Which of 10 crystals that contain aluminium has a formation energy within 0.0100 eV/atom of −0.1520 eV/atom? Candidates are calculated one by one with PBEsol in VASP. Earlier calculations give the volume per atom for every candidate, as shown in the following table.

<table>
<tr><th>candidate</th><th>volume per atom (Å³)</th></tr>
<tr><td>Al3PN2 (Cmc2_1)</td><td>13.0</td></tr>
<tr><td>ScHfV2Al4Sb4 (C222)</td><td>18.5</td></tr>
<tr><td>Al2GaSb3 (Cm)</td><td>29.1</td></tr>
<tr><td>AlCoAg2 (P3m1)</td><td>14.6</td></tr>
<tr><td>Al4CuIr (I422)</td><td>15.0</td></tr>
<tr><td>TaAl2Ru (I4/mmm)</td><td>15.1</td></tr>
<tr><td>CaAl2In2 (Imm2)</td><td>23.9</td></tr>
<tr><td>AlNiCuPt (P4mm)</td><td>12.5</td></tr>
<tr><td>AlGa3In2Sb6 (Pmm2)</td><td>30.7</td></tr>
<tr><td>Al6Sb5P (Pm)</td><td>27.7</td></tr>
</table>

The choice is guided by earlier results for crystals that contain aluminium: a higher formation energy is mostly found where the volume per atom is larger.

The search starts with TaAl2Ru, which gives −0.1816 eV/atom.

Since the value is below the target, a crystal with a larger volume per atom is chosen next. This is CaAl2In2 (23.9 Å³), which gives −0.1610 eV/atom.

This crystal meets the target, which ends the search.